The question is which of 13 crystals of three elements has a mean nearest-neighbour distance of 2.044 Å to within 0.030 Å. The mean nearest-neighbour distance is obtained candidate by candidate from PET-OMAD-S calculations in UPET. What we know beforehand is the mean atomic mass of every candidate, listed here:

```
candidate          mean atomic mass (u)
Mg2SiO4 (I4/mmm)                   20.1
Zn2CuAu (Heusler)                  97.8
ZrSnO4 (P-4m2)                     45.7
Ga4Sn3Pb (I-42m)                  105.3
Sr4Se3O (Pm-3m)                    75.4
LuAuGe (P6_3mc)                   148.2
NiIr3Si8 (Pm-3m)                   71.7
VCoSi (Pnma)                       46.0
TaW2Mo (Pmmm)                     161.1
Cu6AuPt (Fm-3m)                    96.7
CaTa2O6 (P-31m)                    55.3
Ga3CdPt2 (Pn-3m)                  118.6
Zr2TiNb3 (P-6m2)                   84.8
```

For crystals of three elements, earlier results indicate that the mean atomic mass and the mean nearest-neighbour distance mostly rise together, with a higher mean atomic mass going with a larger mean nearest-neighbour distance. We let this guide the search.

Beginning with Mg2SiO4, we find a mean nearest-neighbour distance of 1.811 Å. The value is too low. A higher mean atomic mass should help, so we take VCoSi, whose mean atomic mass is 46.0 u, and obtain 2.309 Å. Taking the last two results as points on a straight line places the target at a mean atomic mass near 32.2 u. With 45.7 u, ZrSnO4 is the nearest remaining candidate. It gives 2.044 Å. The search is thus finished after three runs, since this crystal is the one we set out to find.